One at a time, 8 sheets that contain aluminium are calculated with PBE+D3(BJ) in VASP until one has an effective hole mass of 2.153 mₑ, within 0.070 mₑ.

The table lists the minimum direct gap for each candidate, taken from earlier calculations.

| candidate | form | minimum direct gap (eV) |
|---|---|---|
| AlAgCl4 | 2 layers | 3.236 |
| Al2TeSe | single layer | 1.916 |
| Al6Te3Se2S | single layer | 1.540 |
| AlInS3 | 2 layers | 1.775 |
| Al2SeS | single layer | 2.703 |
| AlGaCl6 | 2 layers | 3.932 |
| AlGaIn2Te2Se2 | 2 layers | 0.862 |
| MgAl2S4 | 2 layers | 2.252 |

Earlier results for sheets that contain aluminium show that those with a larger minimum direct gap mostly have a larger effective hole mass. This guides the choice here, though the rule is drawn from sheets that contain aluminium only. Starting with Al6Te3Se2S, the result is 1.874 mₑ. Below the target, so the search moves to a larger minimum direct gap. Al2TeSe, with 1.916 eV, gives 0.227 mₑ. The result for Al2TeSe moved away from the target, against the rule of thumb. So minimum direct gap is not all that counts. The search continues. Since the value is too low, AlGaCl6 is chosen for its larger minimum direct gap of 3.932 eV. Its result is 2.193 mₑ. AlGaCl6 meets the target with 2.193 mₑ, after three runs.